We want the lattice parameter c of TaCoRhRu (Pmmm) to come to 3.853 Å, give or take 0.002 Å, and we look for the pressure that does this. Each run is a PBE calculation in SIESTA. The available settings are 0, 2.5, 5 and 7.5 GPa, and no others can be used for a run.

The first run, at 0 GPa, gives 3.866 Å. The current value is too high, and since pressure usually shortens the lattice parameters, we choose 5 GPa for the next run. It yields 3.841 Å. From the last two runs, a straight line suggests 2.6 GPa. We take the nearest available setting, 2.5 GPa, and obtain 3.853 Å. This is close enough to 3.853 Å, so the search is complete after three runs.